Finding the biaxial strain in the (010) plane that gives Si3SnO8 (Immm) a chosen in-plane stress

The target is an in-plane stress of −11.801 GPa for Si3SnO8 (Immm), within 2.000 GPa, and the variable to adjust is the biaxial strain in the (010) plane. Each run was a calculation with PBEsol in Quantum ESPRESSO. Only a fixed set of settings was available for the calculations, namely -3, -1.5, +1.5 and +3 %, so the answer has to be one of these.

A first run was made at −3 %, and the result is −22.560 GPa. It is known that more stretching needs more tensile stress. As the result up to this point was too low, this pointed towards +1.5 %, which gave 8.827 GPa. A linear estimate based on the last two runs gives about −1.5 %. The nearest available setting is −1.5 %, and there the result is −10.604 GPa. Since this is within the tolerance, the search stopped at this point, having taken three runs.